# Finding a crystal with a chosen volume per atom among crystals that contain tantalum

We calculate the volume per atom of 9 crystals that contain tantalum one by one with MS-B86bl in VASP until one reaches 16.6 Å³ within 0.2 Å³. Each candidate comes with a known mean atomic mass, collected in the table below.

| candidate | mean atomic mass (u) |
|---|---|
| TiTa (CsCl type) | 114.41 |
| TiTaSi2 (Pmc2_1) | 71.25 |
| HfTaNbC3 (Imm2) | 81.40 |
| TaC (rock salt) | 96.48 |
| TaFe3 (Cu3Au type) | 87.12 |
| Ta3MoC4 (Pm-3m) | 85.86 |
| TaNb2Mo3 (P4/mmm) | 109.10 |
| HfTaWC3 (Imm2) | 96.55 |
| TiTa (P4/mmm) | 114.41 |

Among crystals that contain tantalum, a higher mean atomic mass mostly goes with a larger volume per atom, according to earlier results. The search uses this to pick the next candidate. We begin with HfTaWC3, which gives 11.2 Å³. We continue with TiTa (CsCl type), whose mean atomic mass is higher at 114.41 u, because the last result is too low. This yields 17.2 Å³. We continue with TaNb2Mo3, whose mean atomic mass is lower at 109.10 u, because the last result is too high. This yields 16.5 Å³. This crystal meets the target of 16.6 Å³, and the search stops.